**Finding a crystal with a set minimum direct gap among crystals of space group I-42m**

Out of 14 crystals of space group I-42m, we want the one with a minimum direct gap of 2.06 eV within 0.10 eV. The minimum direct gap comes from PBEsol calculations in VASP 6.6.1, done candidate by candidate. The following table collects the mean nearest-neighbour distance of the candidates from earlier calculations.

| candidate | mean nearest-neighbour distance (Å) |
|---|---|
| Li3SbS4 | 2.38 |
| MgZn2CdS4 | 2.37 |
| ScZr2CuO6 | 2.14 |
| Zr3TiSe8 | 2.56 |
| CaHfAl2O6 | 1.95 |
| TiAg4S4 | 2.40 |
| Li2HgSiTe4 | 2.61 |
| Al3InP4 | 2.39 |
| Zr3HfSe8 | 2.63 |
| CaLi2GeO4 | 1.89 |
| NaHf2BiO6 | 2.15 |
| Rb2KVO8 | 1.81 |
| RbScTi2O6 | 2.06 |
| Ba6SiSnO10 | 2.18 |

A useful guide for crystals of space group I-42m: in earlier results, a larger mean nearest-neighbour distance mostly came with a smaller minimum direct gap. We choose candidates with this in mind.

1. First up is CaLi2GeO4, with a result of 4.36 eV.
2. The result is above the target. We move to a larger mean nearest-neighbour distance and pick TiAg4S4 (2.40 Å), which gives 1.67 eV.
3. A linear estimate from the last two results points to a mean nearest-neighbour distance of about 2.33 Å. The closest remaining candidate is MgZn2CdS4, at 2.37 Å. It gives 2.00 eV.

That is within the tolerance, so this is the crystal we were looking for.